## Finding the pressure at which Fe2CoNi (Cm) has the desired lattice parameter c

For Fe2CoNi (Cm), the pressure is sought at which the lattice parameter c equals 4.3574 Å to within 0.0040 Å. The calculations use EAM in LAMMPS. Runs may be made at 0, 2.5, 5 and 10 GPa. No other settings are possible.

The search begins at 0 GPa, with a result of 4.3788 Å.

The value obtained is too high. Physically, pressure usually shortens the lattice parameters. The search accordingly proceeds to 2.5 GPa, with a result of 4.3560 Å.

The target is 4.3574 Å, and this result falls within the tolerance. The search ends after two runs.